The target here is a minimum direct gap of 1.524 eV for Al4As3P (Amm2), accepted within 0.020 eV. Runs at different values of the shear strain between [001] and [010] are calculated with r2SCAN+rVV10 in the unnamed plane-wave code until one meets it. Runs are available only at the following settings: 0, +1.8, +3.6 and +5.4 %.

The starting point is 0 %, and the result there is 1.714 eV. With the first run at the edge of the available settings already too high, the search can only continue in one direction. It proceeds to +1.8 %, where the result is 1.652 eV. A straight line through the last two runs reaches the target at about +5.5 %. The nearest available setting is +5.4 %, which gives 1.483 eV. The target falls between the results for +1.8 % and +5.4 %, so a setting between them is chosen next: +3.6 %, which gives 1.568 eV. No available setting meets the tolerance. The neighbouring settings +3.6 % and +5.4 % give results on either side of 1.524 eV, and of the two, +5.4 % comes closest with 1.483 eV. Interpolating linearly between them places the target near +4.5 %.